## NiPt3Si4 (Pm): reaching a target in-plane stress by varying the biaxial strain in the (001) plane

Search for NiPt3Si4 (Pm): at what biaxial strain in the (001) plane is the in-plane stress equal to −5.5 GPa, within 0.5 GPa? Each run is a PET-OMAD-S calculation in UPET. Runs are available only at -2, -1, +1 and +2 %.

The first run is at −1 %. It gives −2.7 GPa. The value is too high, and more stretching needs more tensile stress. So −2 % comes next. It gives −5.7 GPa. That is close enough to −5.5 GPa. Search done after two runs.